Locating the biaxial strain in the (001) plane at which AlCl3 (C2/m) reaches the wanted maximum zone-centre phonon frequency without LO shift

At which biaxial strain in the (001) plane does the maximum zone-centre phonon frequency without LO shift of AlCl3 (C2/m) come to 458.99 cm⁻¹, within 2.00 cm⁻¹? We answer this with PBE+D3(BJ) runs in the unnamed code. The only settings we can calculate are -2.4, -1.2, 0, +1.2 and +2.4 %.

We begin with 0 %, which yields 441.61 cm⁻¹. The result lies below the target. To find out which way to go, we run at −2.4 % and get 458.74 cm⁻¹. The result falls within the tolerance, and the search ends.